## Screening crystals that contain sulfur by minimum direct gap

The search covers 8 crystals that contain sulfur and seeks a minimum direct gap of 1.78 eV, within 0.06 eV. Each step is one B3LYP calculation in PySCF 2.15.1. The crystal structures were relaxed beforehand with PBE. For all candidates, the mean atomic mass is already available:

| candidate | structure | mean atomic mass (u) |
|---|---|---|
| Ge3Se2S | P-3m1 | 68 |
| ZnS | zinc blende | 49 |
| Ge2TeS | Pm | 76 |
| Cd3SeS2 | P3m1 | 80 |
| CdS | wurtzite | 72 |
| Zn3SeS2 | P3m1 | 57 |
| Pb3SeS2 | P-3m1 | 127 |
| CdPbTeS | Pmmn | 120 |

Earlier results for crystals that contain sulfur show that those with a higher mean atomic mass mostly have a smaller minimum direct gap. This guides the choice.

1. For Zn3SeS2, the first candidate, the minimum direct gap is 2.71 eV.
2. To lower the result, the next crystal has a higher mean atomic mass: Cd3SeS2, 80 u, giving 1.81 eV.

With this result the target 1.78 eV is met, and this crystal is the answer.